For Cs2PbCl6 (Fm-3m), the thickness of a film with (110) faces is varied until the calculated minimum direct gap equals 1.798 eV within 0.020 eV. All runs use PBE in GPAW. Calculations are available only at the settings 3.8, 7.6, 11.5 and 15.3 Å.

The search begins at 7.6 Å, where the result is 1.668 eV. This is too low. A single run does not show which way the setting should move, so a second run is made at 15.3 Å. It gives 1.461 eV. The value moved away from the target. The search therefore turns to the other side, and a run at 3.8 Å gives 1.809 eV. This is close enough to the target of 1.798 eV, and the search stops.